**Adjusting the share of Zr replaced by Ti until Zr2N2O (I4/mmm) has the required density**

Goal: find the share of Zr replaced by Ti at which Zr2N2O (I4/mmm) has a density of 3.297 g/cm³ (±0.050 g/cm³). All runs used r2SCAN in the unnamed code. Runs are only available at 0, 25, 50, 75 and 100 %.

First run at 75 %, result 3.576 g/cm³.

Too high. With one point the direction is unclear, so a second run at 25 % gives 4.035 g/cm³.

Wrong way. Going to the other side, 100 % gives 3.295 g/cm³.

Close enough to 3.297 g/cm³, so that ends the search after three runs.

Between the runs, exactly 3.297 g/cm³ corresponds to about 99.8 % by interpolation.